**A survey of crystals of four elements for a chosen maximum zone-centre phonon frequency without LO shift**

The question here is which of 14 crystals of four elements has a maximum zone-centre phonon frequency without LO shift of 713.7 cm⁻¹, within 10.0 cm⁻¹, with the maximum zone-centre phonon frequency without LO shift calculated for one candidate at a time at the GFN1-xTB level in tblite.

Earlier calculations provide the bulk modulus for every candidate, as summarised below.

```
candidate    structure  bulk modulus (GPa)
AlGa2In2P5         R3m                  70
AlB5As2P4           Cm                 134
Al2Ga2SbAs3         Pm                  61
AlIn6As3P4         R3m                  61
Ga7SbAs5P          R3m                  58
Al4Ga2As5N        P3m1                  68
HfTi5C3N3           Cm                 229
Al4As2PN           R3m                  72
Al4SbAsP2        P-42m                  61
Si5Ge4PbC2          Cm                  89
AlGaInP3          Imm2                  72
Al3GaSbAs3         R3m                  50
Al2GaAsP2         Imm2                  67
Al3Ga3As2P4       Pmm2                  63
```

Among crystals of four elements, earlier results indicate that a higher bulk modulus mostly goes together with a higher maximum zone-centre phonon frequency without LO shift, which served as a guide in selecting the next candidate.

Calculated first, AlB5As2P4 has a maximum zone-centre phonon frequency without LO shift of 725.0 cm⁻¹. As the result exceeds the target, the search turns to a crystal with a lower bulk modulus, namely Si5Ge4PbC2 (89 GPa), and obtains 712.9 cm⁻¹. The crystal thus satisfies the requirement, and the search concluded after two runs.